Crystals that contain manganese: crystal with a given formation energy

Of 10 crystals that contain manganese, one with a formation energy of -0.27 eV/atom, within 0.04 eV/atom, is sought. Each candidate is calculated in turn with PBE in Quantum ESPRESSO.

The table gives the known mean atomic mass of each candidate.

```
candidate            mean atomic mass (u)
Li2MnMo3O8 (P6_3mc)                    35
MgMnAs2 (R3m)                          57
Mn6Ga2CN (P4/mmm)                      50
MnFe2Ni8Pd (P4mm)                      62
Mn2Co4NiPdO8 (C2/m)                    40
MnFePt (Cm)                           102
MnCuS2 (R-3m)                          46
MnFePd5Pt (Pmmm)                      105
ScMn3Fe3Sn6 (P6mm)                     84
Mn2ZnCdTe4 (Pm)                       100
```

Among crystals that contain manganese, a higher mean atomic mass has mostly gone with a higher formation energy in earlier results. The choice of candidate follows this trend.

1. First candidate: MnCuS2, with a formation energy of -0.36 eV/atom.
2. Since the last result is too low, the next candidate has a higher mean atomic mass: Mn6Ga2CN, at 50 u, giving -0.24 eV/atom.

The target is -0.27 eV/atom, and this crystal meets it. Total: two runs.